Volume per atom of BaHfH6 (R-3m) as a function of pressure

The search described here concerns the pressure at which the volume per atom of BaHfH6 (R-3m) attains 8.879 Å³, allowing a deviation of 0.030 Å³. It relies on calculations with PBE, run in the unnamed plane-wave code. For this purpose, computations are limited to the values 0, 1.5, 3 and 6 GPa.

An initial calculation at 0 GPa yields 9.212 Å³. It is known that pressure lowers the volume per atom. As the value at this stage is too high, the search proceeds to 3 GPa, which gives 8.896 Å³. The result is therefore close enough to the target of 8.879 Å³, and the search ends after two runs.